## Which number of layers gives GeSe (Pnma) the band gap we want?

Using GLLB-SC in GPAW 26.7.0, I look for the number of layers at which the band gap of GeSe (Pnma) equals 2.079 eV, within 0.010 eV. For the structures themselves I relied on a prior relaxation with rVV10. You can choose among 1, 2, 3 and 4 layers, since these are the settings at which runs can be done.

I begin with 4 layers, which yields 1.806 eV. Because the first setting was already the last one available in its direction, a value that is too low leaves me with one side to search. I pick 3 layers and obtain 1.849 eV. The last step went the right way but not far enough, so I go further, to 2 layers. This gives 1.918 eV. I moved in the right direction but fell short, so the next run is at 1 layer, further on. It gives 2.084 eV. That is close enough to 2.079 eV, and the search ends.